### CuH (wurtzite): the biaxial strain in the (0001) plane required for a given density

Calculations with PBEsol in GPAW were used to find the biaxial strain in the (0001) plane at which CuH (wurtzite) has a density of 7.003 g/cm³, within 0.010 g/cm³. Calculations are restricted to the settings -2.4, -1.2, 0, +1.2 and +2.4 %, and no others can be run.

The search was started at 0 %, where 6.878 g/cm³ was obtained. It is known that stretching a crystal usually lowers its density. With the current value too low, the search was therefore moved to −1.2 %, where 6.942 g/cm³ was found. The last two runs, joined by a straight line, reach the target at about −2.3 %. The run at −2.4 %, the nearest available setting, gave 7.009 g/cm³. This lies within the tolerance, and the search was stopped after three runs.